## Pressure as a means of setting the product of resistivity and mean free path of Pb (fcc)

Using SIESTA at the PBEsol level, we search for the pressure at which Pb (fcc) attains a product of resistivity and mean free path of 7.693 ×10⁻¹⁶ Ω m², to within 0.020 ×10⁻¹⁶ Ω m². The settings considered here are limited to 0, 1, 2 and 3 GPa.

Starting at 0 GPa, we obtain 8.166 ×10⁻¹⁶ Ω m². The starting setting lay at the end of the available range and produced a value that was too high. Only settings on one side are thus admissible, and 1 GPa, tested next, gives 7.999 ×10⁻¹⁶ Ω m².

A linear estimate from the two latest runs gives approximately 2.8 GPa. Running at the nearest available setting, 3 GPa, yields 7.692 ×10⁻¹⁶ Ω m². As this matches 7.693 ×10⁻¹⁶ Ω m² within the tolerance, the procedure is complete after three runs.